### A target maximum zone-centre phonon frequency without LO shift among crystals that contain lithium

Out of 16 crystals that contain lithium, one is sought whose maximum zone-centre phonon frequency without LO shift equals 790 cm⁻¹ within 20 cm⁻¹. The maximum zone-centre phonon frequency without LO shift is computed candidate by candidate with PBE+D3 in CP2K 2026.2. Previous calculations have determined the mean nearest-neighbour distance of all candidates. The table gives these results.

```
candidate            mean nearest-neighbour distance (Å)
Li3Ga (Fm-3m)                                       2.71
CaLi4Se2I2 (P4/mmm)                                 2.64
LiAlBr4 (P-4m2)                                     2.50
Li7Cu2N3 (R-3m)                                     1.97
Li3Bi (Fm-3m)                                       2.86
BaLi2 (P6/mmm)                                      3.36
LiPb (CsCl type)                                    3.08
LiAgH2 (R-3m)                                       1.77
BaLi4Se2I2 (P4/mmm)                                 2.75
LiCl (wurtzite)                                     2.35
Li3Ag (Fm-3m)                                       2.72
LiSbSe2 (R-3m)                                      2.83
Li7Au2N3 (R-3m)                                     2.03
LiIn2AgTe4 (I-4)                                    2.74
Li3Au (Fm-3m)                                       2.64
Cs2LiInBr6 (Fm-3m)                                  2.97
```

Earlier work on crystals that contain lithium links the mean nearest-neighbour distance to the maximum zone-centre phonon frequency without LO shift inversely. Where the mean nearest-neighbour distance is larger, the maximum zone-centre phonon frequency without LO shift mostly falls. This guides the selection.

The search starts with LiIn2AgTe4, which gives 338 cm⁻¹.

The result is below the target. Moving to a smaller mean nearest-neighbour distance leads to LiCl, whose mean nearest-neighbour distance is 2.35 Å. The calculation gives 391 cm⁻¹.

The value falls short of the target, so the search moves to a smaller mean nearest-neighbour distance. The next candidate, Li7Cu2N3, has 1.97 Å. It yields 835 cm⁻¹.

The last two results define a straight line that meets the target at a mean nearest-neighbour distance near 2.01 Å. The candidate Li7Au2N3, with 2.03 Å, comes closest. The calculation gives 796 cm⁻¹.

This is the crystal that was looked for. No further candidate needs to be examined.